# Finding a crystal with a given elastic constant C11 among crystals that contain bismuth

The target is an elastic constant C11 of 37.7 GPa, with a tolerance of 3.0 GPa, and the candidates are 10 crystals that contain bismuth. Their elastic constant C11 is calculated one by one with PET-MAD-S 1.6+D3(BJ) in UPET. The following table collects the mean nearest-neighbour distance of every candidate, taken from earlier calculations.

```
candidate  structure  mean nearest-neighbour distance (Å)
LiBiF4          R-3m                                2.191
Bi5SbTe6        P3m1                                3.077
NaBiTeSe        P3m1                                2.869
BiSbSe3          R3m                                2.852
CuBiSbCl        P3m1                                2.551
ScBiTeSe2        R3m                                2.824
CuBiAsCl        P3m1                                2.442
LiBiNF           R3m                                2.140
BiSbI6          P312                                3.039
AlBiTeSe2        R3m                                2.761
```

For crystals that contain bismuth, it is known from earlier results that the mean nearest-neighbour distance and the elastic constant C11 mostly move in opposite directions: those with a larger mean nearest-neighbour distance tend to have a lower elastic constant C11. This served as a guide in choosing.

The first calculation is made for CuBiAsCl and gives 61.3 GPa. As this is above the target, the next candidate is AlBiTeSe2, whose mean nearest-neighbour distance of 2.761 Å is larger. Its calculation yields 47.9 GPa. A linear estimate from the two most recent results places the target near a mean nearest-neighbour distance of 3.004 Å. Among the crystals left, BiSbI6, with 3.039 Å, is closest and yields 25.9 GPa. The last two results define a straight line that reaches the target at a mean nearest-neighbour distance of about 2.890 Å. Of the candidates not yet calculated, NaBiTeSe (2.869 Å) is closest, and its result is 37.7 GPa. This value meets the target within the tolerance, so this crystal is the one being looked for.